## Finding the biaxial strain in the (001) plane at which CsPbF3 (cubic perovskite) reaches a given strain normal to the plane

For CsPbF3 (cubic perovskite), the biaxial strain in the (001) plane is sought at which the strain normal to the plane comes to -0.304 % within 0.070 %. The runs use PBE+D3 in CP2K 2026.2. Calculations are available only at the following settings: -1.5, -0.75, +0.75 and +1.5 %.

A first run is made at -0.75 %. It gives 0.341 %.
Because a crystal that is stretched in a plane usually gets thinner across it and the value so far is too high, +0.75 % is the setting to try next. It gives -0.321 %.
The result meets the target of -0.304 % within the tolerance, so no further run is needed. The search took two runs.
An interpolation between the runs gives about +0.711 % for exactly -0.304 %.